This search seeks the pressure for which RbCl (rock salt) has a Poisson's ratio of 0.3391, with a tolerance of 0.0030. Each run is a PBEsol calculation performed in Quantum ESPRESSO. Within this study, a crystal can be evaluated at 0, 0.5, 1 and 2 GPa only.

Starting at 0 GPa, one obtains 0.2832. The first run lay at the limit of the available settings, and its value is too low. Of the settings left, 0.5 GPa is taken next. The result is 0.3008. A linear estimate from the last two runs places the target near 1.59 GPa. The closest setting available is 2 GPa, which yields 0.3382. The target of 0.3391 is thereby met within the tolerance, and the search stops here.